Among 15 magnesium-doped crystals, we seek one with a substitution energy of 3.2 eV (within 0.3 eV). Candidates are calculated singly, with r2SCAN+rVV10 in the unnamed code, until one meets this. The following table shows the change in volume per atom of the candidates, as found in earlier calculations.

```json
[
  {"candidate": "Bi4Sb2Te8S", "crystal structure": "C2/m", "defect": "Mg-doped, cell of 30 atoms", "change in volume (%)": -2.198},
  {"candidate": "Si5Sn", "crystal structure": "P3m1", "defect": "Mg-doped, cell of 24 atoms", "change in volume (%)": 2.065},
  {"candidate": "Ga3InP4", "crystal structure": "Amm2", "defect": "Mg-doped, cell of 32 atoms", "change in volume (%)": -0.518},
  {"candidate": "ScAlGaInO6", "crystal structure": "R3", "defect": "Mg-doped, cell of 40 atoms", "change in volume (%)": -0.418},
  {"candidate": "MnAl2FeRh4", "crystal structure": "P4/mmm", "defect": "Mg-doped, cell of 32 atoms", "change in volume (%)": 0.134},
  {"candidate": "LiNiCu2", "crystal structure": "P4/mmm", "defect": "Mg-doped, cell of 32 atoms", "change in volume (%)": 1.453},
  {"candidate": "ZrAg5", "crystal structure": "P4/mmm", "defect": "Mg-doped, cell of 24 atoms", "change in volume (%)": 0.484},
  {"candidate": "Hf3N4", "crystal structure": "I-43d", "defect": "Mg-doped, cell of 56 atoms", "change in volume (%)": -0.086},
  {"candidate": "ScGeSbTe4", "crystal structure": "R3m", "defect": "Mg-doped, cell of 28 atoms", "change in volume (%)": -0.869},
  {"candidate": "WS2", "crystal structure": "P6_3/mmc", "defect": "Mg-doped, cell of 24 atoms", "change in volume (%)": 1.839},
  {"candidate": "PbTiO3", "crystal structure": "P4mm", "defect": "Mg-doped, cell of 40 atoms", "change in volume (%)": 1.718},
  {"candidate": "Ga2In6As7P", "crystal structure": "Pm", "defect": "Mg-doped, cell of 32 atoms", "change in volume (%)": 0.910},
  {"candidate": "PbS", "crystal structure": "rock salt", "defect": "Mg-doped, cell of 32 atoms", "change in volume (%)": -1.887},
  {"candidate": "MnNiF6", "crystal structure": "R-3", "defect": "Mg-doped, cell of 32 atoms", "change in volume (%)": 0.957},
  {"candidate": "Al4Ga2Sb5As", "crystal structure": "P3m1", "defect": "Mg-doped, cell of 48 atoms", "change in volume (%)": 0.450}
]
```

Within magnesium-doped crystals, earlier calculations suggest that a larger change in volume per atom usually comes with a higher substitution energy. That tendency guides which candidate is tried next. We start with Mg-doped Bi4Sb2Te8S. Its substitution energy is −1.2 eV. The result is below the target. We therefore move to a larger change in volume per atom and take Mg-doped MnAl2FeRh4 (0.134 %), which gives 0.0 eV. That is too low, so the next candidate is a crystal with a larger change in volume per atom: Mg-doped WS2, whose change in volume per atom is 1.839 %. It gives 3.4 eV. The result fits the target, so this is the crystal in question. In all, three runs were made.